# Finding the strain along [100] under uniaxial stress that gives TiWO4 (P2_1/c) a chosen uniaxial stress

In this part I wanted to find out at which strain along [100] under uniaxial stress the uniaxial stress of TiWO4 (P2_1/c) reaches 3.675 GPa, within 0.400 GPa. To answer this I ran calculations with PBE in VASP 6.6.1. Only -2, -1, +1 and +2 % could be used as settings in my runs.

For a starting point I chose -2 %. This gave -4.029 GPa. The value so far was too low. Since more stretching needs more tensile stress, I moved to -1 %, which gave -2.189 GPa.

From a linear estimate based on the last two runs, the target should be at about +2.2 %. I ran the closest available setting, +2 %, and got 3.660 GPa. Because this result is within the tolerance of the target, I did not need any further runs.

Here are all the runs described above, in the order in which I carried them out.

| strain (%) | uniaxial stress (GPa) |
|---|---|
| -2 | -4.029 |
| -1 | -2.189 |
| 2 | 3.660 |